The search covers 9 crystals of three elements, with a target minimum direct gap of 1.27 eV and a tolerance of 0.20 eV. Calculations are made with HSE06 in VASP, one candidate at a time. Relaxation of the crystal structures had been carried out with r2SCAN in advance. The mean atomic mass, already known for each candidate, is listed below.

| candidate | structure | mean atomic mass (u) |
|---|---|---|
| LuInN2 | P4/mmm | 79.45 |
| MgTiO3 | P4mm | 24.03 |
| Si2PN3 | P2_1 | 21.53 |
| GaIn2Sb3 | Imm2 | 110.77 |
| CaCN2 | P6_3/mmc | 20.03 |
| Si2GeN4 | P2_1/m | 26.40 |
| Pb4TeSe3 | Cmmm | 149.16 |
| Ba3In2O6 | I4/mmm | 67.06 |
| B3P2N | Imm2 | 18.06 |

Earlier results for crystals of three elements show that those with a higher mean atomic mass mostly have a smaller minimum direct gap. This is used to guide the choice of candidates.

1. A minimum direct gap of 0.41 eV is obtained for GaIn2Sb3, the first candidate.
2. Since the value is too low, Ba3In2O6 is calculated next for its lower mean atomic mass of 67.06 u. The result is 2.82 eV.
3. A straight line through the last two points meets the target at a mean atomic mass of about 95.17 u. The nearest remaining crystal is LuInN2 (79.45 u), which gives 0.76 eV.

No crystal meeting the target of 1.27 eV was found. The results and the search rule place the required mean atomic mass in the interval from 67.06 u to 79.45 u, and this interval is not reached by any candidate not yet computed. The result closest to it was that of LuInN2, with 0.76 eV.